# Search over thickness of a film with (010) faces for a chosen mean nearest-neighbour distance in FeCo (Cmmm)

The question is which thickness of a film with (010) faces gives FeCo (Cmmm) a mean nearest-neighbour distance of 2.395 Å, within 0.002 Å. It is answered by calculations with PBEsol, carried out in VASP. Calculations are available only at the following settings: 4, 8, 11.9 and 15.9 Å.

The first run, at 8 Å, gives 2.376 Å.

That falls short of the target, but one point alone does not indicate which way to go. A second run at 15.9 Å gives 2.395 Å.

This is within the tolerance, and the search ends after two runs.